**Target density for Si (diamond): search over share of Si replaced by C**

The question for Si (diamond) is which share of Si replaced by C gives a density of 3.51 g/cm³ within 0.02 g/cm³. Runs with Tersoff in LAMMPS 22 Jul 2025 settle it. The available runs cover 0, 25, 62.5, 87.5 and 100 % and no other settings.

A first run at 25 % yields 2.81 g/cm³. The result falls short of the target. To find the direction, we run at 0 % and obtain 2.33 g/cm³. From the last two runs, a linear estimate gives 61 %. At 62.5 %, the closest available setting, the result is 3.15 g/cm³. Drawing a straight line through the last two points gives about 90 %. The nearest setting we can use, 87.5 %, yields 3.47 g/cm³. Since the last step fell short, we go on to 100 %, which returns 3.52 g/cm³. This is within the tolerance, so the search stops here. Between the calculated points, 3.51 g/cm³ itself would fall at roughly 97.5 %.

All runs so far are collected below in the order they were carried out.

| share replaced (%) | density (g/cm³) |
|---|---|
| 25 | 2.81 |
| 0 | 2.33 |
| 62.5 | 3.15 |
| 87.5 | 3.47 |
| 100 | 3.52 |